This section seeks the biaxial strain in the (001) plane at which Ti5NiSi2B (Amm2) attains a mean nearest-neighbour distance of 2.3929 Å, to within 0.0020 Å, using PBEsol as implemented in GPAW. Calculations are available only at -1, 0, +1 and +2 %, so the answer can be given only in terms of these settings.

The search begins at 0 %, where the calculation yields 2.3767 Å. The value obtained so far is too low, and since stretching a crystal usually moves its atoms apart, the next run was placed at +1 %, which gave 2.3880 Å. The change went the right way without going far enough, so a run further along, at +2 %, follows. It gives 2.3990 Å. At this point the search stops without success. The results for +1 % and +2 % enclose the target of 2.3929 Å, yet these neighbouring settings both miss the tolerance. Of the two, +1 % comes closest with 2.3880 Å, and a linear estimate between them puts the target at approximately +1.4 %.